Target: a shear modulus of 71.29 GPa, within 4.00 GPa, among 10 crystals of space group P4/mmm. Candidates were calculated one by one with PBEsol in SIESTA.

For each candidate, the mean nearest-neighbour distance from earlier calculations is as follows:

```
candidate  mean nearest-neighbour distance (Å)
MgSnTe2                                  3.071
SrFeO2                                   2.098
Cd2TeS                                   2.874
CuGePF                                   2.237
CaCuSe2                                  2.595
TiAl                                     2.800
ScInN2                                   2.286
TiVC2                                    2.099
Mg3BN3                                   1.775
Ba2ZrHfO6                                2.255
```

For crystals of space group P4/mmm, earlier results show that a larger mean nearest-neighbour distance mostly goes with a lower shear modulus. The choice of candidate follows this. The search starts with MgSnTe2, giving 29.53 GPa. Since the value falls short, we chose TiAl, with a smaller mean nearest-neighbour distance of 2.800 Å, and obtained 71.63 GPa. This crystal matches the target of 71.29 GPa, and the search stops.